Among 12 films that contain thorium, the crystal with a density of states near the Fermi level of 0.907 states/eV per atom, within 0.040 states/eV per atom, was searched for by calculating candidates individually with PBEsol in the unnamed plane-wave code. The table below gives the mean nearest-neighbour distance of every candidate as known from previous calculations.

```
candidate,crystal structure,film,mean nearest-neighbour distance (Å)
Th2SbAs(001),–,"13 Å, As at the surface",3.0174
ThGe2(100),Cmmm,6.0 Å,2.7447
ThHg2(11-20),–,"7 Å, Hg at the surface",3.0276
Th4AgHg(101),–,"9 Å, Hg at the surface",3.0684
ThRu2B2(001),Fddd,5.0 Å,2.1483
Th2Cu3Au(10-11),–,"10 Å, Au at the surface",2.6498
ThCo2Si2(100),I4/mmm,4.0 Å,2.2723
ThPb3(111),–,"11 Å, Pb at the surface",3.2768
ThGa4Co(110),Cmcm,8.0 Å,2.5041
Th3Si2(101),P4/mbm,5.4 Å,2.7461
Th2Cu(101),–,"9 Å, Cu at the surface",2.8729
ThNi2P2(100),P4/nmm,4.1 Å,2.3405
```

Among films that contain thorium, earlier results show that a larger mean nearest-neighbour distance generally goes with a higher density of states near the Fermi level. This trend guided the choice of candidates.

We began with ThHg2(11-20), for which the density of states near the Fermi level was calculated to be 0.987 states/eV per atom. The result lies above the target. The next candidate, Th2Cu(101), has a smaller mean nearest-neighbour distance (2.8729 Å) and gave 1.359 states/eV per atom. The result for Th2Cu(101) moved away from the target, contrary to the rule of thumb, which indicates that the mean nearest-neighbour distance is not the only factor. The search was nevertheless continued. Since the value was too high, ThNi2P2(100) was calculated next, its mean nearest-neighbour distance of 2.3405 Å being smaller. The result was 0.467 states/eV per atom. A linear estimate based on the two latest results puts the target near a mean nearest-neighbour distance of 2.6031 Å. The nearest remaining candidate is Th2Cu3Au(10-11), with 2.6498 Å, which yielded 0.838 states/eV per atom. A straight line through the last two results places the target at a mean nearest-neighbour distance of about 2.7073 Å. Of the remaining candidates, ThGe2(100) (2.7447 Å) comes closest, and it gave 0.935 states/eV per atom. This crystal thus satisfies the target of 0.907 states/eV per atom and concludes the search.